This search looks for a crystal with a minimum direct gap of 5.9 eV, within 0.4 eV, among 13 crystals that contain fluorine. Each candidate is calculated separately with GLLB-SC as implemented in GPAW 26.7.0. The calculations used structures previously relaxed with PBE. The mean atomic mass of each candidate is already known and is listed below.

<table>
<tr><th>candidate</th><th>mean atomic mass (u)</th></tr>
<tr><td>Ca2SbF (R-3m)</td><td>55.2</td></tr>
<tr><td>Na2BrF (Pmmn)</td><td>36.2</td></tr>
<tr><td>LiAsF6 (R-3)</td><td>24.5</td></tr>
<tr><td>SrClF (P4/nmm)</td><td>47.4</td></tr>
<tr><td>CsBe2BO3F2 (R32)</td><td>27.5</td></tr>
<tr><td>AlF3 (R-3c)</td><td>21.0</td></tr>
<tr><td>Ca2NF (P-3m1)</td><td>28.3</td></tr>
<tr><td>KMgF3 (cubic perovskite)</td><td>24.1</td></tr>
<tr><td>RbBe2BO3F2 (R32)</td><td>22.3</td></tr>
<tr><td>CsHgF3 (cubic perovskite)</td><td>78.1</td></tr>
<tr><td>Cs2PdI2F4 (C2/m)</td><td>78.0</td></tr>
<tr><td>BaClF (P4/nmm)</td><td>63.9</td></tr>
<tr><td>CaClF (P4/nmm)</td><td>31.5</td></tr>
</table>

Earlier results show that for crystals that contain fluorine the minimum direct gap is mostly smaller when the mean atomic mass is higher. The choice of candidates follows this trend.

The first candidate is SrClF, with a calculated minimum direct gap of 10.2 eV.

With the value too high, the next choice is Cs2PdI2F4, whose mean atomic mass of 78.0 u is higher. The calculation gives 1.7 eV.

Joining the two latest results by a straight line gives a mean atomic mass of roughly 62.9 u for the target. Among those left, BaClF, with 63.9 u, lies nearest. Its result is 9.6 eV.

The mean atomic mass of the wanted crystal is expected to lie between 63.9 u and 78.0 u, according to the results to date and the rule that guided the search. No untried candidate falls within these bounds, so the search ends here. The closest value, 9.6 eV, was obtained for BaClF.